For ZrHf2Se5S (P3m1) I look for the strain along [0001] under uniaxial stress that brings the density to 6.437 g/cm³ within 0.004 g/cm³. The runs are r2SCAN+rVV10 calculations done in the unnamed plane-wave code. Only the settings -0.5, 0, +0.5 and +1 % are open to calculation.

The run at 0 % comes first and gives 6.494 g/cm³. I next try +1 %, because the current value is too high and stretching a crystal usually lowers its density. The run gives 6.436 g/cm³. With this value inside the tolerance, the search is complete after two runs. Exactly 6.437 g/cm³ would, by interpolation between the runs, lie at about +0.983 %.